# Adjusting the maximum atomic spin moment of LuFe6Si3Ge3 (P-6m2) by strain along [0001] under uniaxial stress

At which strain along [0001] under uniaxial stress does LuFe6Si3Ge3 (P-6m2) have a maximum atomic spin moment of 1.33 μB, within 0.01 μB? Calculations with PBEsol in GPAW provide the answer. The calculations can only be run at the following settings: 0, +0.8, +1.6 and +2.4 %.

The first run, at +1.6 %, gives 1.30 μB. That is too low, and a single run does not show which way to move, so a second run follows at +0.8 %. It gives 1.23 μB.

The value moved away from the target, so the next setting is +2.4 %, on the opposite side. The result is 1.35 μB. The settings +1.6 % and +2.4 % are neighbours in the available range, and the target of 1.33 μB lies between their results, yet neither result falls within the tolerance. The closer of the two is +2.4 %, with 1.35 μB. A straight line between the two results reaches the target at about +2.08 %.